Which of the films that contain aluminium has the wanted work function

Which of 13 films that contain aluminium has a work function of 3.492 eV, within 0.060 eV? We calculate the work function one candidate at a time with PBEsol in GPAW 26.7.0. Earlier calculations supply the mean nearest-neighbour distance for all candidates. We list them in the table below.

| candidate | crystal structure | film | mean nearest-neighbour distance (Å) |
|---|---|---|---|
| SrAl4(100) | I4/mmm | 13.2 Å | 2.78 |
| AlCuAg(11-20) | P3m1 | 5.6 Å | 2.50 |
| TiAl2(010) | Cmmm | 12.1 Å | 2.71 |
| Mn3Al3Ir2(0001) | – | 8 Å, Al at the surface | 2.46 |
| TiAlCo2(110) | P4/mmm | 6.2 Å | 2.43 |
| LuAlNiRe(110) | F-43m | 8.9 Å | 2.55 |
| Al2BAsP2(100) | I-4m2 | 9.1 Å | 2.19 |
| BaAl4(100) | I4/mmm | 18.1 Å | 2.83 |
| Cr2Al(110) | – | 8 Å, Al at the surface | 2.33 |
| BaAlSi(11-20) | P-6m2 | 8.6 Å | 2.78 |
| LiAlSnAs2(11-20) | – | 8 Å, Al at the surface | 2.59 |
| TaAlSi(0001) | – | 9 Å, Al at the surface | 2.60 |
| MgAl2Cu(010) | Cmcm | 9.2 Å | 2.53 |

To choose candidates, we use a trend from earlier results: among films that contain aluminium, a larger mean nearest-neighbour distance mostly comes with a smaller work function. MgAl2Cu(010) comes first. Its work function is 3.705 eV. Since the value is too high, we choose LiAlSnAs2(11-20), with a larger mean nearest-neighbour distance of 2.59 Å, and obtain 4.577 eV. This result for LiAlSnAs2(11-20) departs from the target despite its mean nearest-neighbour distance, so the rule of thumb has limits. The search goes on. Since the value is too high, we choose BaAl4(100), with a larger mean nearest-neighbour distance of 2.83 Å, and obtain 3.492 eV. That matches the target 3.492 eV within the tolerance, and the search stops at this crystal after three runs.